**Screening of crystals that contain oxygen for a given band gap**

The question is which of 9 crystals that contain oxygen has a band gap of 4.047 eV, within 0.200 eV. The band gap is calculated for one candidate at a time with HSE06 in VASP 6.6.1. The underlying structures are those obtained from an earlier relaxation with PBEsol.

The candidates are listed below together with their mean atomic mass, which is known in advance.

| candidate | structure | mean atomic mass (u) |
|---|---|---|
| Si3CO8 | C2 | 19 |
| SiGeO4 | I4_1md | 27 |
| HfSn3O8 | Cmmm | 55 |
| TaNbO5 | Cm | 51 |
| TiGe3O8 | C2/m | 33 |
| YTaO4 | P2_1 | 56 |
| ScAlO3 | R-3 | 24 |
| WO2 | rutile | 72 |
| Ca2Hf2S3O3 | Fmm2 | 58 |

Earlier results show a trend for crystals that contain oxygen: those with a higher mean atomic mass mostly have a smaller band gap. Candidates are chosen with this in mind. Beginning with Si3CO8, the calculation yields a band gap of 7.860 eV. This is above the target, so a crystal with a higher mean atomic mass is taken next. The choice is TaNbO5, whose mean atomic mass is 51 u, and it gives 3.443 eV. The result lies below the target. Moving to a lower mean atomic mass, the next candidate is TiGe3O8 (33 u), which gives 3.533 eV. This is below the target, so a crystal with a lower mean atomic mass is taken next. The choice is SiGeO4, whose mean atomic mass is 27 u, and it gives 5.072 eV. This concludes the search without a suitable crystal. The computed values, read together with the search rule, indicate that the wanted mean atomic mass lies between 27 u and 33 u. The list of untried candidates contains none in that range. The nearest result was 3.533 eV, found for TiGe3O8.